I wanted to find out which of 15 crystals of space group R3 that contain selenium had a density of 4.9 g/cm³, within 0.2 g/cm³. The candidates were calculated one at a time with PBEsol in VASP 6.6.1.

The following table lists the candidates with their mean atomic mass, which did not need to be calculated.

```
candidate	mean atomic mass (u)
K6NbAsSe8	65
Li2TaVSe6	72
TaCr2AlSe6	79
NbCr2AlSe6	70
Cr2AlCuSe6	67
Pt3Se4S2	107
Ti2GaCuSe6	70
Rh3IrSb4Se4	109
K6NbPSe8	62
Sn3TeSe3S2	87
Sc2AlGaSe6	66
VCr2AlSe6	66
Ag2WGeSe6	95
Li2TaOsSe6	86
AlGaIn2Se6	80
```

Earlier results for crystals of space group R3 that contain selenium showed that those with a higher mean atomic mass mostly had a higher density, and this was used to guide the choice of candidates.

The first calculation was for Li2TaOsSe6, and the result was 7.2 g/cm³. Because the result was too high, the search turned to a lower mean atomic mass. K6NbAsSe8, with a mean atomic mass of 65 u, gave 3.5 g/cm³. A linear estimate based on the last two results gave a mean atomic mass of about 73 u. The closest remaining candidate, Li2TaVSe6 at 72 u, gave 5.9 g/cm³. This was too high, so a crystal with a lower mean atomic mass was chosen next: Sc2AlGaSe6, whose mean atomic mass was 66 u. It gave 4.9 g/cm³. This was the crystal that was being looked for, so the search ended.